Searching among antimony-doped crystals that contain carbon for a given maximum gap near the Fermi level

Calculations with GFN1-xTB in tblite 0.8.0 are used to find which of 12 antimony-doped crystals that contain carbon reaches a maximum gap near the Fermi level of 0.9 eV, within 0.1 eV. We go through the candidates one by one. Before we begin, it helps to see what is known. Earlier calculations give the following distances to the site's neighbours for the candidates.

```
candidate	crystal structure	defect	mean distance to neighbours (Å)
C	diamond	Sb-doped, +0.5% biaxial strain in the (111) plane, cell of 32 atoms	1.932
Si5PbC6	P3m1	Sb-doped, cell of 36 atoms	2.260
TiSi4C5	R3m	Sb-doped, cell of 40 atoms	2.113
Si7SnC8	Cm	Sb-doped, cell of 32 atoms	2.128
Si4SnC5	R3m	Sb-doped, cell of 70 atoms	2.135
Si5SnC6	P3m1	Sb-doped, cell of 48 atoms	2.205
TiSi5C6	P3m1	Sb-doped, cell of 48 atoms	2.102
Si3GeC4	P-43m	Sb-doped, cell of 32 atoms	2.123
SiC	P6_3mc	Sb-doped, +1.2% biaxial strain in the (0001) plane, cell of 32 atoms	2.205
Si3SnC4	P3m1	Sb-doped, −1.5% biaxial strain in the (0001) plane, cell of 32 atoms	2.192
SiGe2C3	Cm	Sb-doped, cell of 36 atoms	2.326
Si4GeC5	I-4m2	Sb-doped, cell of 50 atoms	2.110
```

A trend from earlier results guides the choice. Among antimony-doped crystals that contain carbon, those whose distance to the site's neighbours is larger mostly have a maximum gap near the Fermi level that is smaller. The search opens with Sb-doped SiC, whose maximum gap near the Fermi level turns out to be 1.5 eV. The value is above the target. We therefore choose Sb-doped SiGe2C3, which has a larger distance to the site's neighbours of 2.326 Å, and obtain 0.6 eV. The last two results define a straight line. It reaches the target at a distance to the site's neighbours of roughly 2.286 Å, so we take Sb-doped Si5PbC6, with 2.260 Å. The result is 0.9 eV. That is close enough to 0.9 eV, and the search ends with this crystal.